Calculations with PBE in the unnamed plane-wave code are used to identify the share of C replaced by Si that brings the density of C (diamond) to 2.31 g/cm³, within 0.06 g/cm³. Only the settings 0, 25, 50, 87.5 and 100 % are accessible to calculation.

At 87.5 %, the first run produces a value of 2.47 g/cm³. The value exceeds the target, but one run gives no indication of the direction to take. A second run at 100 % gives 2.28 g/cm³. This result meets the target of 2.31 g/cm³: at 100 %, the value is 2.28 g/cm³. The search required two runs in total.